**Picking one of the crystals of space group R3 by its band gap**

Out of 11 crystals of space group R3, we wanted the one whose band gap is 1.41 eV, give or take 0.10 eV. Each candidate was calculated in turn with LAK, using VASP. For the crystal structures, a relaxation with another method, PBEsol, was done first.

The mean atomic mass of every candidate was known beforehand. Here it is:

```
candidate  mean atomic mass (u)
MgZn5O6                    37.3
Mn3SeO6                    34.0
Al4NiPt3                   94.0
LiAgIr2O6                  59.5
LiAuIr2O6                  68.4
AlGa2InO6                  37.7
MnFeBi2O6                  62.5
Mn3TeO6                    38.8
Mn3SO6                     29.3
NbCr2AlS6                  41.6
Zr3Si3N8                   33.6
```

For crystals of space group R3, earlier results suggest a trend: the mean atomic mass and the band gap tend to move in opposite directions, so those with a higher mean atomic mass mostly have a smaller band gap. This guides which one to pick.

1. The first candidate is LiAgIr2O6, and its band gap comes out at 0.00 eV.
2. This is less than the target, which points toward a lower mean atomic mass. Mn3TeO6, with 38.8 u, gives 0.50 eV.
3. Too low, so the next choice is a crystal whose mean atomic mass is lower. That is Mn3SO6, at 29.3 u, and it comes out at 1.41 eV.

This is close enough to the target of 1.41 eV, so the search ends here, after three runs.